The task: among 8 crystals with the Heusler structure, find one with a maximum zone-centre phonon frequency without LO shift of 261.95 cm⁻¹, within 6.00 cm⁻¹. Each candidate takes an LDA calculation in GPAW 26.7.0, run one after another.

From earlier calculations we already know the volume per atom for each candidate:

\begin{tabular}{lr}
\hline
candidate & volume per atom (Å³) \\
\hline
TiTaCu2 & 13.877 \\
NaLi2P & 14.347 \\
ScAlPd2 & 15.236 \\
LiGa2Pd & 13.645 \\
LiAl2Pd & 13.486 \\
LiIn2Pd & 16.634 \\
YAg2Sn & 19.881 \\
Ca2AgAu & 22.272 \\
\hline
\end{tabular}

Among crystals with the Heusler structure, a larger volume per atom mostly goes with a lower maximum zone-centre phonon frequency without LO shift, according to earlier results. This helps us choose.

Candidate one is LiGa2Pd, and its maximum zone-centre phonon frequency without LO shift is 364.34 cm⁻¹. To come down, we choose LiIn2Pd, whose volume per atom is larger, at 16.634 Å³. Its result is 320.13 cm⁻¹. Draw a straight line through the last two results: it reaches the target at a volume per atom of about 20.567 Å³. Among those left, YAg2Sn with 19.881 Å³ is nearest. Its result is 161.07 cm⁻¹. The search ends here without a match. From the results so far and the search rule, the crystal we want should have a volume per atom between 16.634 Å³ and 19.881 Å³, but none of the untried candidates falls in that range. The closest result was that of LiIn2Pd, at 320.13 cm⁻¹.